Question: which of 11 crystals of four elements reaches a minimum direct gap of 4.88 eV, within 0.10 eV? Candidates are taken one by one and calculated with LDA in GPAW. Structural relaxation was done first, with PBE+D3(BJ), and the calculations here were run on the resulting structures.

Below, the candidates are listed with their known mean atomic masses.

```
candidate    structure  mean atomic mass (u)
Bi3SbTe3Se3         Pm                   137
MgZnH4O4          C2/m                    16
GaB5P2N4            Cm                    20
Li3AuH4O4           Cm                    24
LiPH2O2           C2/m                    12
Ga3InSe3S         P3m1                    74
WMoTe3S             Cm                   116
Na2Tl2Br2O      I4/mmm                    90
Cu2SiP2Cl2        Fmm2                    41
Ta2PtP3F3           Cm                    79
AlGa2B3P6         Amm2                    32
```

Among crystals of four elements, a higher mean atomic mass has mostly gone with a smaller minimum direct gap in earlier results. The search uses this to pick candidates.

First calculated: GaB5P2N4, giving 1.35 eV. The result is too low. We move to a crystal with a lower mean atomic mass, LiPH2O2 (12 u), which gives 4.86 eV. This crystal is the one that was looked for, so the search stops here.